Here we search for the pressure that gives MgSc2GeO6 (P2_1/c) a density of 4.86 g/cm³, within 0.02 g/cm³, using rigid-ion Morse in LAMMPS 22 Jul 2025. Only the settings 0, 5, 10 and 15 GPa are available for runs.

The search begins at 0 GPa, which gives 4.50 g/cm³. Because pressure raises the density, a value that is too low points to 10 GPa. That run gives 4.76 g/cm³. A linear estimate from the last two runs points to about 13.8 GPa, so we run at 15 GPa, the closest setting, and get 4.86 g/cm³. That is close enough to 4.86 g/cm³, so we stop.